Which biaxial strain in the (001) plane brings the density of Al4As3P (Cm) to a set value?

You vary the biaxial strain in the (001) plane for Al4As3P (Cm) until its density comes to 3.484 g/cm³ within 0.005 g/cm³. The calculations run in VASP with PBEsol. Only the settings -2.25, -1.5, -0.75 and 0 % are available for runs.

The first run, at 0 %, gives 3.389 g/cm³.

The current value is too low. From physics we know that stretching a crystal usually lowers its density, so −1.5 % is the sensible next choice. It yields 3.450 g/cm³.

A straight line through the two latest points meets the target at roughly −2.34 %. At −2.25 %, the nearest setting, the result is 3.482 g/cm³.

This lies within the tolerance, so the search stops.